The aim is to find, among 14 crystals of space group R3m, one whose density is 4.117 g/cm³ to within 0.300 g/cm³. Each candidate is calculated in turn with CHGNet 0.3.0, using the chgnet package. The table below lists the mean atomic mass of each candidate, which is already known.

```json
[
  {"candidate": "In2SbP", "mean atomic mass (u)": 95.6},
  {"candidate": "AlIn3N4", "mean atomic mass (u)": 53.4},
  {"candidate": "Al2SbAs", "mean atomic mass (u)": 62.7},
  {"candidate": "Si3Ge", "mean atomic mass (u)": 39.2},
  {"candidate": "Co2NiRu2Si10", "mean atomic mass (u)": 44.0},
  {"candidate": "YSc2Al2N5", "mean atomic mass (u)": 30.3},
  {"candidate": "AgBiTeSe", "mean atomic mass (u)": 130.9},
  {"candidate": "Al8Sb4AsP3", "mean atomic mass (u)": 54.4},
  {"candidate": "NaLiICl", "mean atomic mass (u)": 48.1},
  {"candidate": "TaNb3Co8", "mean atomic mass (u)": 77.6},
  {"candidate": "B5As2P2N", "mean atomic mass (u)": 28.0},
  {"candidate": "Zr3TiZn8", "mean atomic mass (u)": 70.4},
  {"candidate": "Al2B3N5", "mean atomic mass (u)": 15.6},
  {"candidate": "Hf3N2", "mean atomic mass (u)": 112.7}
]
```

Past results for crystals of space group R3m point the way: a higher mean atomic mass has mostly come with a higher density, and the choice follows from that. We start with NaLiICl, which gives a density of 3.165 g/cm³. That is too low, so a crystal with a higher mean atomic mass is next: Al2SbAs, whose mean atomic mass is 62.7 u. It gives 3.963 g/cm³. With that, the crystal we were after is found, after two runs.